Mean nearest-neighbour distance of NbAu2 (P6/mmm) as a function of pressure

The pressure at which the mean nearest-neighbour distance of NbAu2 (P6/mmm) reaches 2.7126 Å, within 0.0030 Å, is sought by calculations with LAK in VASP. Runs are restricted to 0, 4, 8 and 12 GPa.

The initial calculation is performed at 12 GPa and yields 2.6955 Å. Because pressure usually brings the atoms closer together, and the value so far is too low, the search was moved to 4 GPa. A value of 2.7320 Å was found. From a straight line through the two most recent results, the target is expected near 8.3 GPa. At 8 GPa, the closest available setting, 2.7128 Å is obtained. This lies within the tolerance of the target, and the search is stopped here.

All runs are reported below in the sequence in which they were performed.

| pressure (GPa) | mean nearest-neighbour distance (Å) |
|---|---|
| 12 | 2.6955 |
| 4 | 2.7320 |
| 8 | 2.7128 |